## Tuning the volume per atom of In2AsP (P-4m2) by biaxial strain in the (001) plane

At which biaxial strain in the (001) plane does the volume per atom of In2AsP (P-4m2) come to 28.415 Å³, within 0.030 Å³? We answer this with calculations using PET-OMat-S in UPET 0.3.1. We restrict the calculations to the settings 0, +0.75, +1.5 and +2.25 %, since the setup admits no others.

We start at 0 % and obtain 28.020 Å³.

The current value is too low. Since stretching a crystal usually gives it more volume, the search moves to +1.5 %, which gives 28.409 Å³. With this result inside the tolerance around the target of 28.415 Å³, the search concludes after two runs.